For GaN (wurtzite), a maximum zone-centre phonon frequency without LO shift of 809 cm⁻¹ is targeted, with a tolerance of 2 cm⁻¹. The biaxial strain in the (0001) plane is varied, and each setting is calculated with Tersoff in LAMMPS 22 Jul 2025. Runs could be carried out at -1.5, -0.75, 0, +0.75 and +1.5 % and at no other setting.

Starting at 0 %, the calculation returns 788 cm⁻¹. The value falls short of the target. A second setting, -1.5 %, is tried to see how the result responds. It gives 813 cm⁻¹.

Since the results at -1.5 % and 0 % bracket the target, -0.75 % is chosen next. It yields 801 cm⁻¹. No available setting gives a result within the tolerance. The target of 809 cm⁻¹ is bracketed by the neighbouring settings -1.5 % and -0.75 %. Of these, -1.5 % comes closest, with 813 cm⁻¹. A straight line through the two results meets the target at roughly -1.25 %.